Nickel-doped crystals: screening for a target maximum gap near the Fermi level

Among 11 nickel-doped crystals, a crystal with a maximum gap near the Fermi level of 4.16 eV is sought, within a tolerance of 0.07 eV. Each candidate is calculated in turn, with r2SCAN+rVV10 in the unnamed code.

The change in volume per atom of each candidate is known from earlier calculations and is listed below.

| candidate | crystal structure | defect | change in volume (%) |
|---|---|---|---|
| Ba2CuO2F | R-3m | Ni-doped, cell of 42 atoms | -0.317 |
| Al2O3 | R-3c | Ni-doped, cell of 70 atoms | 0.437 |
| CdSiP2 | I-42d | Ni-doped, cell of 40 atoms | -2.308 |
| ZnSnP2 | I-42d | Ni-doped, cell of 40 atoms | -2.333 |
| LiTaO3 | R3c | Ni-doped, cell of 40 atoms | -2.229 |
| AlN | zinc blende | Ni-doped, cell of 54 atoms | 0.193 |
| HfSe2 | CdI2 type | Ni-doped, cell of 54 atoms | -0.940 |
| ZnAl2O4 | spinel | Ni-doped, cell of 56 atoms | 0.216 |
| HgSe | P3_221 | Ni-doped, cell of 24 atoms | -4.160 |
| SnS2 | CdI2 type | Ni-doped, cell of 27 atoms | -2.171 |
| BaCu2O2 | I4_1/amd | Ni-doped, cell of 30 atoms | -0.132 |

In earlier work on nickel-doped crystals, crystals with a larger change in volume per atom have mostly shown a larger maximum gap near the Fermi level. The next candidate is chosen with this in mind.

First, Ni-doped ZnAl2O4 was calculated, giving 1.84 eV.

The result falls short of the target. The next candidate is therefore Ni-doped Al2O3, whose change in volume per atom is larger at 0.437 %. Its result was 4.11 eV.

This identifies the crystal in question, and no further candidates were examined.